Using UPET with PET-OMat-S, we searched for the biaxial strain in the (0001) plane that brought the density of WMoN2 (P-6m2) to 12.17 g/cm³, within a tolerance of 0.02 g/cm³. Only the settings -1, 0, +1 and +2 % were available for the calculations.

We started at 0 % and obtained 12.43 g/cm³. It is known that stretching a crystal usually lowers its density. As the current value was too high, +1 % was tried next and yielded 12.29 g/cm³. Drawing a straight line through the last two points gave an estimate of about +1.9 %. The nearest available setting was +2 %, which gave 12.16 g/cm³. This value fell within the tolerance, so the search was concluded after three runs.

The runs described above were made in the order shown below.

\begin{tabular}{lr}
\hline
strain (\%) & density (g/cm³) \\
\hline
0 & 12.43 \\
1 & 12.29 \\
2 & 12.16 \\
\hline
\end{tabular}